Using vdW-DF-cx in SIESTA, we vary the strain along [010] under uniaxial stress for WMo3S8 (Cm) until its uniaxial stress comes to 2.3 GPa, within 0.4 GPa. We can run the calculations at -2, -1, +1 and +2 %, and at no other settings.

Our first run is at +2 %. It yields 4.1 GPa. The current result is too high. We know that more stretching needs more tensile stress, so we move to -1 %, and the value there is -2.3 GPa.

A straight line through the last two runs reaches the target at about +1.2 %. The nearest available setting is +1 %, which gives 2.1 GPa. This result is close enough to 2.3 GPa, so we stop here.